Which of 17 crystals that contain strontium has a longitudinal speed of sound of 4.876 km/s, within 0.100 km/s? Candidates are calculated one by one with PBE in CP2K. Earlier calculations give the volume per atom of each candidate:

| candidate | volume per atom (Å³) |
|---|---|
| SrTaO3 (cubic perovskite) | 13.26 |
| Sr2TiSnO6 (Fm-3m) | 13.22 |
| SrAs2O6 (P-31m) | 13.24 |
| Sr2ScTaO6 (C2/m) | 13.39 |
| Sr6BiSbN2 (Fm-3m) | 28.85 |
| SrPbO3 (cubic perovskite) | 15.96 |
| BaSrHf2O6 (I-42m) | 14.36 |
| SrH2 (fluorite) | 16.94 |
| Sr6BiPN2 (Fm-3m) | 27.81 |
| BaSrZr2O6 (I-42m) | 14.86 |
| BaSrZr2O6 (Fm-3m) | 15.02 |
| SrScGeH (P-6m2) | 21.46 |
| BaSrZrTiO6 (F-43m) | 13.83 |
| SrCaH4 (P4/mmm) | 15.26 |
| Sr2TeSe (P4/mmm) | 34.86 |
| BaSrTiSnO6 (Pmm2) | 13.86 |
| Sr5Pb3 (I4/mmm) | 38.88 |

For crystals that contain strontium, a larger volume per atom has mostly come with a lower longitudinal speed of sound in earlier results, and the choice uses this. First up: Sr5Pb3. Result: 2.605 km/s. To bring the value up, the next candidate has a smaller volume per atom: SrScGeH (21.46 Å³). It returns 4.625 km/s. The last two points suggest, on a straight line, a volume per atom of about 19.30 Å³. With 16.94 Å³, SrH2 is the closest remaining choice, giving 4.906 km/s. Done in three runs: this crystal is the one that was looked for.